The share of Sb replaced by Se that gives GaInSb2 (P3m1) a chosen lattice parameter c

This entry finds the share of Sb replaced by Se at which the lattice parameter c of GaInSb2 (P3m1) reaches 7.3074 Å, within 0.0200 Å. Calculations with PBEsol in VASP 6.6.1 supply each value. Runs are possible at 0, 5.56, 12.5 and 25 % only.

The search begins at 12.5 %, which yields 7.2543 Å.

The result lies below the target. A second run at 5.56 % shows the direction and gives 7.3134 Å.

This result is close enough to 7.3074 Å, and the search ends after two runs.